Which biaxial strain in the (001) plane puts the mean nearest-neighbour distance of Ge5SnN8 (Pm) at 1.8627 Å, within 0.0010 Å? Calculations with PET-OMat-S in UPET settle it. Runs are only available at -1.2, 0, +1.2 and +2.4 %.

A first run at 0 % gives 1.8657 Å. Since stretching a crystal usually moves its atoms apart and the value so far is too high, -1.2 % is the next setting to try. It gives 1.8594 Å. So the search ends without a match. Between neighbouring settings -1.2 % and 0 % the result passes 1.8627 Å, but neither is close enough. Best is 0 %, giving 1.8657 Å. Interpolating linearly, 1.8627 Å would be reached at about -0.6 %.